At which biaxial strain in the (001) plane does the density of TaNbW2 (P2/m) reach 15.90 g/cm³, within 0.02 g/cm³? Calculations with MACE-MPA-0 in MACE answer this. The available runs use -2, -1, 0, +1 and +2 %, and nothing lies in between.

A first run at +1 % returns 15.54 g/cm³. The current result is too low. Since stretching a crystal usually lowers its density, the next run moves to 0 %, which gives 15.67 g/cm³. A linear estimate from the last two runs puts the target near -1.8 %. We run the nearest available setting, -2 %, and obtain 15.89 g/cm³. This meets the target of 15.90 g/cm³ within the tolerance, after three runs in total.